At which share of S replaced by P does the lattice parameter a of PtS (P4_2/mmc) come to 3.427 Å, within 0.002 Å? This is found out here by a series of calculations with PBEsol, carried out in VASP. It should be kept in mind that runs are possible at 0, 6.25, 12.5 and 25 % and at no other settings.

A value of 3.456 Å is found in the first run, which is made at 12.5 %. So far the value is too high. One run is not enough to show which way to go, so the calculation is repeated at 0 %, giving 3.474 Å. The last step was in the wrong direction. For this reason the next calculation is made at 25 %, on the other side, and 3.428 Å is found. The value of 3.428 Å found at 25 % lies within the tolerance, so the search is finished after three runs.